We look for an elastic constant C13 of 120.75 GPa, within 3.00 GPa, among 12 crystals of space group R-3, calculating one candidate at a time with SevenNet-l3i5 in SevenNet 0.13.0.

The table below lists the formation energy of every candidate, taken from earlier calculations.

```
candidate      formation energy (eV/atom)
CaSc2SnO6                         -2.8101
ZnGeH6                             0.2477
Li2NbBiS6                         -0.5824
Lu2ScAlO6                         -3.3949
Li2TaNbSe6                        -0.7761
Sc2SnPbO6                         -2.3708
La2SnPbO6                         -2.3787
ZnIn2GeO6                         -1.4770
Al3GaSe6                          -0.6774
Ba6Na2BiSbO12                     -2.1803
Lu3AlO6                           -3.5178
La2MgSiO6                         -3.1338
```

We can use a trend from earlier results: in crystals of space group R-3, a higher formation energy usually comes with a lower elastic constant C13.

Candidate one is ZnIn2GeO6, and its elastic constant C13 is 59.42 GPa.

The result is below the target, so we move to a lower formation energy. The crystal Lu3AlO6, at -3.5178 eV/atom, gives 120.29 GPa.

This is the crystal we were looking for.